At which biaxial strain in the (0001) plane does the band gap of MgMoN2 (P6_3/mmc) come to 0.220 eV, within 0.030 eV? This is found out here by a series of calculations with PBEsol, carried out in VASP 6.6.1. Calculations can be run only at the following settings: -1.5, 0, +1.5 and +3 %.

The search is started at 0 %, where 0.734 eV is obtained.

So far the value is too high. One run is not enough to show which way to go, so the calculation is repeated at +3 %, giving 0.230 eV. The difference from the target, 0.220 eV, is now within the tolerance, so the search can be ended.